I search for the biaxial strain in the (0001) plane at which the mean nearest-neighbour distance of Cd3TeSeS (P3m1) comes to 2.6115 Å, accepting a deviation of 0.0020 Å. Each run is a PBEsol calculation in VASP. Only the following settings can be computed: -1.5, 0, +1.5 and +3 %.

Starting at -1.5 %, I get 2.5991 Å. With the value too low, I use the fact that stretching a crystal usually moves its atoms apart and pick 0 % next. This gives 2.6121 Å.

This satisfies the tolerance, so no further run is needed. If I interpolate between the runs, the value 2.6115 Å falls at about -0.07 %.